# Which of the gold-doped crystals has the required change in volume per atom

Among 10 gold-doped crystals, we seek one whose change in volume per atom is 2.6 %, to within 0.2 %. Each candidate is calculated in turn with PBEsol, using Quantum ESPRESSO. Earlier work has established the distance to the site's neighbours of all candidates. The values are as follows.

```
candidate  crystal structure                                                             defect  mean distance to neighbours (Å)
Rb2MgF4               I4/mmm                                         Au-doped, cell of 35 atoms                            2.244
CoSi2               fluorite                                         Au-doped, cell of 24 atoms                            2.501
Al4CoNi3              P4/mmm                                         Au-doped, cell of 32 atoms                            2.586
Na3In2Ag               Fd-3m                                         Au-doped, cell of 24 atoms                            2.900
Ni                       fcc                                         Au-doped, cell of 27 atoms                            2.524
Nb3Pt                  Pm-3n                                         Au-doped, cell of 32 atoms                            2.890
SrPd2Ge2              I4/mmm                                         Au-doped, cell of 25 atoms                            2.573
Na2HgSn                F-43m                                         Au-doped, cell of 32 atoms                            3.030
PdPtSi                 I-4m2  Au-doped, +3% biaxial strain in the (001) plane, cell of 24 atoms                            2.731
CdS                 wurtzite                                         Au-doped, cell of 36 atoms                            2.454
```

Earlier results for gold-doped crystals show that those with a larger distance to the site's neighbours mostly have a smaller change in volume per atom. This guides the choice of the next candidate. The first candidate is Au-doped Nb3Pt. Its change in volume per atom comes out as 0.4 %. Since the value is too low, the next candidate should have a smaller distance to the site's neighbours. We choose Au-doped Al4CoNi3 (2.586 Å), which gives 2.6 %. With 2.6 %, Au-doped Al4CoNi3 meets the target of 2.6 %. The search required two runs.